The task is to find the biaxial strain in the (001) plane at which the mean nearest-neighbour distance of Ba2ZrTiO6 (P4/mmm) reaches 2.1462 Å, to within 0.0030 Å. Calculations with PBEsol in VASP 6.6.1 are used to answer it. Only the settings -2.4, -1.2, 0, +1.2 and +2.4 % are available for calculation.

We began at 0 %, which gives 2.1798 Å. Because stretching a crystal usually moves its atoms apart, a value that is too high points towards -1.2 %. That setting is run next and yields 2.1651 Å.

A straight line through the last two runs suggests -2.7 %. The nearest setting that can be used is -2.4 %, giving 2.1474 Å. This is within tolerance of the target, so the search ends after three runs.